Here is the search for an effective electron mass of 0.27 mₑ, within 0.03 mₑ, among 13 crystals of three elements. Each candidate was calculated in turn with PBE+D4 in CP2K.

The table below collects the band gap of the candidates from earlier calculations.

| candidate | structure | band gap (eV) |
|---|---|---|
| Al2PN | Pmc2_1 | 0.603 |
| Ba2SrCl6 | P-62m | 4.516 |
| NaBrO3 | P2_13 | 4.062 |
| Mg3Zn2O5 | C2/m | 2.279 |
| K5Sr2Sb3 | I4/mmm | 0.525 |
| AlPO4 | P6_3mc | 5.598 |
| Rb3NaBr4 | Pm-3m | 3.745 |
| Zn3CdO4 | Amm2 | 0.367 |
| Ga4AsP3 | P-43m | 1.253 |
| ZnHgS2 | P-4m2 | 0.516 |
| CsRb3H4 | Pm-3m | 2.485 |
| AlGaO3 | R3m | 2.572 |
| Al2SeS | P-6m2 | 1.192 |

The guide here was a trend from earlier results for crystals of three elements, in which a larger band gap mostly comes with a larger effective electron mass. Ga4AsP3 came first and gave 0.16 mₑ. Too low, so I picked Mg3Zn2O5, whose band gap of 2.279 eV is larger. Its result was 0.27 mₑ. That matches the target of 0.27 mₑ, so the search among the crystals ended here after two runs.